For Mg3SeS2 (P-3m1), we seek the biaxial strain in the (11-20) plane that yields a static permittivity of 15.9 to within 0.2, by means of LDA calculations in VASP. No settings other than -2, -1, 0, +1 and +2 % were included in the calculations.

An initial run at +2 % yields 17.0. The starting setting lay at the end of the available range and produced a value that was too high. Only settings on one side are thus admissible, and +1 %, tested next, gives 15.8. As this matches 15.9 within the tolerance, the procedure is complete after two runs. Interpolation between runs places the exact target of 15.9 at approximately +1.08 %.